At what pressure does the lattice parameter b of AlIn3B2N6 (Cm) reach 3.142 Å, within 0.005 Å? This is determined by calculations with r2SCAN in VASP 6.6.1. Calculations are possible at 0, 2.5, 5 and 10 GPa and at no other settings.

The first run, at 0 GPa, gives 3.164 Å. As pressure usually shortens the lattice parameters, and the present result is too high, the setting 5 GPa lies on the appropriate side. Its run gives 3.115 Å. By a linear estimate from the last two runs, the target lies near 2.2 GPa. The closest available setting, 2.5 GPa, gives 3.139 Å. The target is 3.142 Å, and this result falls within the tolerance. The search ends after three runs.